The task is to find the biaxial strain in the (001) plane for which the volume per atom of Si2Ge3Sn5 (Cm) equals 28.06 Å³, allowing 0.02 Å³. Runs are done with GFN1-xTB in tblite 0.8.0. Possible settings for the runs: -0.5, 0, +0.5 and +1 % only.

Began at 0 % and got 27.93 Å³. +1 % next, because the value is too low and stretching a crystal usually gives it more volume. Result: 28.17 Å³.

Drawing a straight line through the last two points puts the target near +0.54 %. The closest setting on offer is +0.5 %. Result: 28.05 Å³. That meets the target of 28.06 Å³ within tolerance. No further runs needed.